The task is to find the biaxial strain in the (0001) plane at which the mean nearest-neighbour distance of Na2HCl (R-3m) reaches 2.578 Å, within 0.002 Å. This is determined by calculations with PBEsol in VASP. Settings other than -2.4, -1.6, -0.8 and 0 % cannot be run.

Run 1 at 0 % gives 2.588 Å.

Given that the present value is too high and that stretching a crystal usually moves its atoms apart, the appropriate next setting is -1.6 %. It gives 2.566 Å.

A straight line through the last two points meets the target at about -0.73 %, so the next run is at -0.8 %, the nearest available setting. It gives 2.577 Å.

The result is within the tolerance, so no further runs are needed. Total: three runs.

The following table lists all runs in chronological order.

```
strain (%)	mean nearest-neighbour distance (Å)
0	2.588
-1.6	2.566
-0.8	2.577
```